### Which value of the biaxial strain in the (0001) plane gives W2Mo2Se5S3 (P3m1) the required density

Let us find the biaxial strain in the (0001) plane at which W2Mo2Se5S3 (P3m1) reaches a density of 7.686 g/cm³, to within 0.020 g/cm³. We try settings one at a time, calculating each with tblite at the GFN1-xTB level. Only the settings -1.6, -0.8, 0, +0.8 and +1.6 % are open to us, so we work with these.

The first run, at 0 %, gives 7.903 g/cm³. The value so far is too high. Since stretching a crystal usually lowers its density, the next setting should be +0.8 %. It gives 7.794 g/cm³.

Drawing a straight line through the last two points, we expect the target near +1.59 %. We run the closest setting, +1.6 %, and get 7.688 g/cm³. This meets the target of 7.686 g/cm³ within the tolerance, which took three runs in all.